### Pressure as a handle on the lattice parameter c of NaLiNb2O6 (R3)

Let's find, for NaLiNb2O6 (R3), the pressure at which the lattice parameter c is 13.961 Å, allowing 0.010 Å either way. The calculations are done with MACE-MPA-0 in MACE 0.3.16. Before guessing, remember that the setting can only be 0, 1.5, 3, 4.5 and 6 GPa, because those are the runs we are able to do.

Our first run is at 0 GPa, and it returns 14.154 Å. So far the result is too high. We know that pressure usually shortens the lattice parameters. That points us to 3 GPa, which comes out at 14.021 Å. A linear estimate from the last two runs points to about 4.4 GPa. Taking the nearest available setting, 4.5 GPa, we get 13.959 Å. Close enough to 13.961 Å, and the search ends after three runs.

All the runs just described are collected below, in the order they were carried out.

| pressure (GPa) | c (Å) |
|---|---|
| 0 | 14.154 |
| 3 | 14.021 |
| 4.5 | 13.959 |